At what shear strain between [11-20] and [1-100] is the mean nearest-neighbour distance of Al2O3 (R-3c) equal to 1.8075 Å, within 0.0004 Å? We answer with rigid-ion Morse runs in LAMMPS. The available settings are limited to 0, +0.75, +1.5 and +2.25 %.

A first run at +0.75 % yields 1.8134 Å.

One run above the target fixes no direction, so a second is made at +2.25 %, giving 1.8076 Å. The result meets the target 1.8075 Å within the tolerance, so no further run is needed.